Using PBE+D3 in GPAW 26.7.0, we calculate the ionisation energy of one candidate after another from 8 films that contain tellurium until one comes within 0.1 eV of 5.3 eV. The crystal structures had been relaxed beforehand with another method, PBE.

Each candidate's band gap, known from earlier work of this kind, is given in the table that follows.

```
candidate         crystal structure    film  band gap (eV)
CdHgTeSe(11-20)                 R3m   4.6 Å          1.756
Cd2TeSe(11-20)                 P3m1   6.8 Å          1.644
CdTe(110)               zinc blende  14.0 Å          1.152
Ga2Te3(010)                      Cc  12.9 Å          0.599
MgZnCdTe3(11-20)               P3m1   4.5 Å          2.322
ZnCdTe2(11-20)                 P3m1   4.5 Å          2.610
Zn2TeSe(11-20)                 P3m1   8.4 Å          1.852
CsKTe3(110)                  Cmc2_1  20.8 Å          0.574
```

The choice is guided by earlier results for films that contain tellurium, in which those with a larger band gap mostly have a higher ionisation energy as well.

We start with Cd2TeSe(11-20). Its ionisation energy is 5.6 eV.

That is too high, so the next candidate is a crystal with a smaller band gap: CdTe(110), whose band gap is 1.152 eV. It gives 5.3 eV.

The result for CdTe(110) is 5.3 eV, which meets the target of 5.3 eV. This took two runs.